At which biaxial strain in the (110) plane does the minimum direct gap of Rb4ZrSe4 (P-43m) reach 2.70 eV, within 0.01 eV? We answer this with PBEsol calculations in GPAW. We can run the calculation only at -2, -1, 0, +1 and +2 %.

A first calculation at 0 % returns 2.64 eV.

The result lies below the target. Since a single run does not show the direction, we try -2 % next and obtain 2.70 eV. The value falls within the tolerance, which concludes the search.